Here is how I searched 14 crystals of three elements for an elastic constant C12 of 30.02 GPa, within 6.00 GPa. The runs used LDA in Quantum ESPRESSO, one candidate at a time.

Below is what earlier calculations give for the volume per atom of each candidate.

```
candidate                  volume per atom (Å³)
Ag3AuS2 (R32)                            21.761
BaMgGe (half-Heusler)                    30.528
ZrGeO4 (I-4m2)                           12.168
BaNbO3 (cubic perovskite)                13.276
CaSiO3 (cubic perovskite)                 8.859
AlInO3 (P6_3/mmc)                        10.591
ZrSeS (P3m1)                             22.280
In3As2P (I-4m2)                          26.466
GaB2P3 (P3m1)                            13.844
BaTaO3 (cubic perovskite)                13.256
Al4P3N (P-43m)                           16.922
MgCN2 (R-3m)                             10.444
Al2SbAs (R3m)                            25.319
Hf3TiB8 (P6/mmm)                          9.250
```

Among crystals of three elements, a larger volume per atom mostly goes with a lower elastic constant C12. That guides the choice here.

I started with BaNbO3, which gave 107.80 GPa. The result was above the target. So I went to a larger volume per atom and chose In3As2P (26.466 Å³). That gave 31.10 GPa. That matches 30.02 GPa within the tolerance. This is the one. It took two runs.